The question is at which share of Mo replaced by Nb the lattice parameter a of TiMo7 (Cmmm) reaches 6.2632 Å, within 0.0020 Å. Calculations with PET-OMAD-S in UPET answer it. Runs are possible only at the following settings: 0, 3.57, 7.14 and 14.29 %.

Run 1: 14.29 %. Result: 6.2918 Å. The first run used a setting at one end of the range. Its result was too high. Only settings on one side now remain. The next run uses 7.14 %. It gives 6.2715 Å. A straight line through the last two runs reaches the target at about 4.2 %. The nearest available setting is 3.57 %. It gives 6.2624 Å. This value is within the tolerance around the target of 6.2632 Å. The search is complete after three runs.